Among 11 crystals that contain oxygen, we look for one with a band gap of 1.562 eV, to within 0.200 eV. Each candidate is calculated in turn with HSEsol, using VASP 6.6.1. For the structures themselves we relied on a previous relaxation with PBE.

We already know the mean atomic mass of all candidates, as follows.

```
candidate  structure  mean atomic mass (u)
Ba2HfTiO6      Fm-3m                    60
KBa4Sb3O      I4/mcm                   108
Sr2CaO3        P-3m1                    44
ZrO2          Pca2_1                    41
MgZrO3           R3c                    33
Ca3SnO         Pm-3m                    51
CuAgO           Cmme                    62
ScPb2BiO6      Fm-3m                    76
Ba2HfPbO6     P4/mmm                    76
HfWO4         P4/mmm                    71
GdScO3          Pnma                    50
```

In earlier results for crystals that contain oxygen, the mean atomic mass and the band gap mostly move in opposite directions: a higher mean atomic mass tends to come with a smaller band gap. This informs which candidate we take.

Our first choice is ScPb2BiO6. The result is 3.260 eV.

That is too high, so we turn to a crystal with a higher mean atomic mass: KBa4Sb3O, whose mean atomic mass is 108 u. It gives 1.605 eV.

With this crystal the target of 1.562 eV is met, and the search ends after two runs.